Finding the share of Br replaced by Cl that gives CsAg2Br3 (Cmcm) the wanted band gap

At which share of Br replaced by Cl does the band gap of CsAg2Br3 (Cmcm) come to 2.137 eV, within 0.006 eV? Calculations with PBEsol in GPAW answer this. Runs are possible at 0, 33.3, 66.7, 83.3 and 100 % and at no other setting.

We start at 83.3 %, which gives 2.229 eV. That is above the target, but one point does not tell which way to go. A run at 33.3 % gives 2.137 eV. That is within the accepted range of the target, so the search finishes here.